Using SevenNet-0 in SevenNet, we calculate the Young's modulus of 11 crystals that contain manganese one by one until one comes within 5 GPa of 300 GPa. Here is the volume per atom of each candidate, taken from earlier calculations.

```
candidate,structure,volume per atom (Å³)
Sr2TiMnO6,Fm-3m,11.806
MnMo3N4,P2/m,9.927
ZrMnAlCo,F-43m,14.334
MnFe2Co2Ni7,Amm2,11.047
Sc3MnBC3,Cm,11.704
MnFeNi5Pt,Pmmm,11.848
MnCo3Ni2Pt2,C2/m,12.435
MnCo9PtRu,P3m1,11.400
Mn2FeNi9,P4/mmm,11.200
HfVMnOs,F-43m,14.933
MnFe2Ni2Pt3,Pmm2,13.255
```

For crystals that contain manganese, earlier results suggest that the volume per atom and the Young's modulus tend to move in opposite directions: a larger volume per atom mostly means a lower Young's modulus. That guides which candidate to try.

First up is MnFe2Co2Ni7, with a Young's modulus of 153 GPa.

That is too low. The next candidate, MnMo3N4, has a smaller volume per atom (9.927 Å³) and gives 298 GPa.

This is close enough to the target of 300 GPa, so the search ends with this crystal after two runs.